The aim is to find the biaxial strain in the (0001) plane at which ZnBeS2 (P3m1) has an electronic permittivity of 5.648, within 0.008. Method: PBE in VASP 6.6.1. The search is limited to -3, -1.5, 0, +1.5 and +3 %, as runs at other settings are not possible.

The search starts at 0 %, with a result of 5.538. The value is below the target. With one run the direction is unknown, so a second run follows at +1.5 %. It gives 5.505.

That step made things worse. At -1.5 %, on the opposite side, the result is 5.586. A linear estimate from the last two runs puts the target near -3.8 %. The closest setting, -3 %, gives 5.649. That result is close enough to 5.648. The search stops after four runs.